The aim is to locate the biaxial strain in the (001) plane for which NiPdGe2 (Pmn2_1) has a density of 8.81 g/cm³, accurate to 0.01 g/cm³, and Quantum ESPRESSO calculations at the PBEsol level serve this purpose. Because runs can be performed only at 0, +0.75, +1.5 and +2.25 %, the discussion that follows is confined to these settings.

The search begins at 0 %, where the result is 8.86 g/cm³. The result so far was too high, and since stretching a crystal usually lowers its density, the next run used +0.75 %, which gave 8.81 g/cm³. The result is therefore close enough to the target, and the search concluded after two runs.